I want to know at which thickness of a film with (100) faces the band gap of GeO2 (rutile) comes to 1.933 eV, within 0.040 eV. To find out, I run PBE calculations in GPAW. For this question, I am limited to 4.5, 6.7, 9 and 11.2 Å.

I start with a run at 6.7 Å and obtain 2.180 eV.

The value is too high. With only one run I cannot tell in which direction to move, so I try 9 Å next and obtain 1.931 eV.

That meets the tolerance, and the search is complete.